This search looked for a crystal among 10 films that contain zinc with an electron affinity of 3.63 eV, within 0.07 eV. The electron affinity was computed one candidate at a time, with PBEsol in Quantum ESPRESSO. For each candidate, the band gap was known from earlier calculations. The values were as follows.

| candidate | crystal structure | film | band gap (eV) |
|---|---|---|---|
| ZnCdSe2(11-20) | P3m1 | 8.3 Å | 1.7 |
| Ba2ZnO3(001) | C2/c | 12.4 Å | 2.4 |
| MgZn2CdS4(11-20) | P3m1 | 3.9 Å | 2.9 |
| Zn2TeSe(11-20) | P3m1 | 4.1 Å | 2.7 |
| Zn2Cd2TeSe3(010) | Cm | 4.2 Å | 2.4 |
| MgZn2Te2Se(100) | Imm2 | 8.5 Å | 2.0 |
| La2ZnNiO6(11-20) | R-3 | 8.2 Å | 0.5 |
| Zn2HgTe2Se(11-20) | P3m1 | 6.4 Å | 1.4 |
| ZnCdTe2(110) | I-42d | 4.5 Å | 2.2 |
| MgZn4O5(100) | I-4 | 14.4 Å | 1.1 |

Earlier results showed a trend for films that contain zinc: those with a larger band gap mostly had a smaller electron affinity. This guided which candidate was tried.

For the first candidate, ZnCdTe2(110), the electron affinity was 3.25 eV. Because the result was too low, the search turned to a smaller band gap. MgZn2Te2Se(100), with a band gap of 2.0 eV, gave 3.47 eV. A linear estimate from the last two results placed the target at a band gap of about 1.9 eV. The nearest candidate left was ZnCdSe2(11-20) (1.7 eV), which gave 4.08 eV. The search was stopped because no untried candidate had a band gap between 1.7 eV and 2.0 eV, which was the range where the results and the search rule placed the wanted crystal. The nearest value found was 3.47 eV, for MgZn2Te2Se(100).